Among 13 crystals with the rock-salt structure, which one has a maximum lasting d-shell moment of 2.7 μB (within 0.2 μB)? We compute candidates singly with PBEsol+DMFT in w2dynamics 1.1.5 on the bands of Quantum ESPRESSO 7.5. A relaxation with r2SCAN provides the crystal structures used here. The DMFT results are for the paramagnetic state at 600 K. Earlier calculations supply the maximum instantaneous d-shell moment for all candidates. We list them in the table below.

```
candidate,max. instantaneous moment of a d shell (μB)
FeSe,3.8
PdTe,0.8
NbB,1.6
NbS,1.8
VC,1.7
CuO,1.0
MoP,1.8
NbN,1.6
MoC,1.7
CrN,3.0
MnO,4.9
FeO,3.9
NiSi,1.0
```

We let earlier results guide the choice: for crystals with the rock-salt structure, the maximum lasting d-shell moment is mostly larger where the maximum instantaneous d-shell moment is larger. We start with NbN, which gives 0.1 μB. The result falls short of the target. Next comes FeSe, whose maximum instantaneous d-shell moment is larger at 3.8 μB, and it yields 3.8 μB. Fitting a straight line to the last two results places the target at a maximum instantaneous d-shell moment of about 3.1 μB. CrN, at 3.0 μB, is the closest of those left, and its result is 2.8 μB. The result satisfies the target 2.7 μB, so the search ends here. It takes three runs.